I wanted to find out which of 10 crystals of four elements had an effective electron mass of 2.328 mₑ, within 0.020 mₑ. The candidates were calculated one at a time with LDA in SIESTA. Before the search, the band gap of each candidate was collected from earlier calculations:

```
candidate           band gap (eV)
Ga2CuAgO4 (P-6m2)             0.6
TaNbAg2O6 (R3)                1.3
ZnAlPS (R3m)                  2.1
LiScZr2O6 (C2/m)              3.3
SiSnPbO6 (P2)                 1.5
Mg7PbTe2Se6 (Amm2)            1.9
Zn2SiSnP4 (I-4)               1.0
MgZn3Cd4O8 (Pm)               0.3
ZrHfSn2O8 (I-4)               3.0
SiGeSn2O8 (I-4)               1.5
```

Earlier results showed a trend for crystals of four elements: those with a larger band gap mostly had a larger effective electron mass. This guided which candidate was tried. First, Mg7PbTe2Se6 was calculated, giving an effective electron mass of 0.665 mₑ. Since the result was below the target, I moved to a larger band gap and took LiScZr2O6 (3.3 eV). This gave 2.323 mₑ. The result was within the tolerance, so this crystal was the one looked for.